The question is what biaxial strain in the (100) plane brings the density of Mo4As3P (C2) to 8.587 g/cm³, give or take 0.010 g/cm³. It is settled by LDA calculations in Quantum ESPRESSO. The available settings are -1, -0.5, 0, +0.5 and +1 %, and no others.

A first run is made at 0 %. It gives 8.713 g/cm³. The value so far is too high. Since stretching a crystal usually lowers its density, the next setting is +0.5 %, on the side this points to. It gives 8.651 g/cm³. The last two runs, joined by a straight line, point to about +1.02 %. The run is made at +1 %, the nearest setting, and gives 8.590 g/cm³. The result is within the tolerance. The search is complete after three runs.